**Finding the biaxial strain in the (0001) plane that gives AlB2N3 (P6_3mc) a target density**

We want the density of AlB2N3 (P6_3mc) to come to 3.326 g/cm³, give or take 0.005 g/cm³, and we look for the biaxial strain in the (0001) plane that does this. Each run is a PET-MAD-S 1.6 calculation in UPET. Only -0.5, 0, +0.5 and +1 % can be chosen as settings for a run.

We start at 0 % and obtain 3.385 g/cm³.
At this point the value is too high. Recall that stretching a crystal usually lowers its density. Following this, we move to +0.5 %, which gives 3.355 g/cm³.
Fitting a straight line through the last two results gives about +0.98 %. The next run is at +1 %, as close as we can get, and it gives 3.325 g/cm³.
Since this lies within the tolerance, we stop here.